One candidate at a time, PBEsol calculations in VASP 6.6.1 give the linear thermal expansion coefficient at 300 K of 13 crystals of space group F-43m, until one reaches 8.63 ×10⁻⁶/K within 0.70 ×10⁻⁶/K.

Each candidate's bulk modulus, as obtained in earlier calculations, is given in the table.

```
candidate   bulk modulus (GPa)
LiAgPtSn                   115
MoTeS                       62
Na2AuSn                     43
Li2CuSb                     59
BaSrNbAlO6                 177
Be5Co                      154
ReTeS                       82
TaRuWMo                    289
LiMgRhSn                    98
Li2AgGe                     60
TiAlCuPt                   180
Li2GaPt                     93
Li2PdSb                     76
```

For crystals of space group F-43m, earlier results show that a higher bulk modulus mostly goes with a smaller linear thermal expansion coefficient at 300 K, and the choice of candidates follows this.

1. First, Be5Co is calculated: 10.80 ×10⁻⁶/K.
2. The value is above the target. A candidate with a higher bulk modulus, BaSrNbAlO6 at 177 GPa, gives 8.32 ×10⁻⁶/K.

This is within tolerance of the target, 8.63 ×10⁻⁶/K, so this crystal is the one sought. The search took two runs.